The aim is to find the pressure at which SiGeO4 (Cmmm) attains a volume per atom of 8.754 Å³, to within 0.010 Å³. Calculations with PET-OMat-S in UPET provide the answer. We restrict the runs to 0, 1.5, 3 and 6 GPa, and no intermediate settings are computed.

Starting at 0 GPa, we find 8.870 Å³.

The search now has a value that is too high. Because pressure lowers the volume per atom, it turns to 1.5 GPa, and this run produces 8.811 Å³.

From the last two runs, a linear estimate gives about 2.9 GPa. The nearest setting we can use is 3 GPa, which yields 8.755 Å³.

With this result inside the tolerance, the search concludes.